One of 9 films with (010) faces that contain platinum is wanted with a density of states near the Fermi level of 0.62 states/eV per atom, within 0.01 states/eV per atom. Candidates are calculated one at a time with PBEsol, using VASP. The table below gathers the mean nearest-neighbour distance of each candidate, taken from earlier calculations.

```
candidate,crystal structure,film,mean nearest-neighbour distance (Å)
TiAl3CuPt(010),Amm2,5.5 Å,2.5966
InPtSn(010),Pmmn,6.8 Å,2.7215
TiPtGe2(010),Pmc2_1,12.9 Å,2.5229
Co3PdPt2O6(010),C2/m,12.7 Å,1.8944
Pt3Se4S2(010),C2/m,7.4 Å,2.3876
PtSi(010),Pnma,3.6 Å,2.4285
Pt2Mo(010),Immm,5.9 Å,2.7114
CoPtSi2(010),Pmc2_1,17.7 Å,2.2831
HfPtSi2(010),Pmc2_1,6.8 Å,2.5016
```

The choice is guided by a trend seen in earlier results for films with (010) faces that contain platinum: those with a larger mean nearest-neighbour distance mostly have a higher density of states near the Fermi level as well. The first candidate is CoPtSi2(010), and its density of states near the Fermi level comes out at 0.29 states/eV per atom. The result falls short, which calls for a crystal with a larger mean nearest-neighbour distance. The choice falls on TiPtGe2(010), at 2.5229 Å, and the calculation gives 0.73 states/eV per atom. A linear estimate places the target at a mean nearest-neighbour distance of around 2.4630 Å, so the next candidate is PtSi(010), whose mean nearest-neighbour distance is 2.4285 Å. It gives 0.62 states/eV per atom. PtSi(010) delivers 0.62 states/eV per atom, within range of 0.62 states/eV per atom, which brings the search to an end.